The aim here is to find the thickness of a film with (100) faces at which Mg4ZnO5 (C2/m) has a mean nearest-neighbour distance of 2.0242 Å, within 0.0060 Å. The calculations use rigid-ion Morse in LAMMPS 22 Jul 2025. We only have calculations at 4.3, 8.6, 12.9 and 17.2 Å, so those are the settings to choose from.

Starting at 8.6 Å, we get 1.9879 Å.

This is too low. A single run can't tell us which way to move, so the next run is at 12.9 Å, giving 2.0203 Å.

That counts as a match for the target, and the search ends here after two runs.